Finding the strain along [001] under uniaxial stress that gives ZnCdHg2Te4 (Pmm2) a chosen uniaxial stress

Using MACE-MPA-0+D3(BJ) in MACE 0.3.16, we look for the strain along [001] under uniaxial stress that brings the uniaxial stress of ZnCdHg2Te4 (Pmm2) to 0.28 GPa, with a tolerance of 0.05 GPa. The available settings are limited to -2.4, -1.2, +1.2 and +2.4 %.

The first run, at +2.4 %, gives 0.54 GPa. Our current value is too high, and more stretching needs more tensile stress. The search therefore moves to +1.2 %, which gives 0.26 GPa.

The result falls within the tolerance, so the search is finished after two runs. To hit 0.28 GPa exactly, interpolation between the runs suggests a setting of about +1.29 %.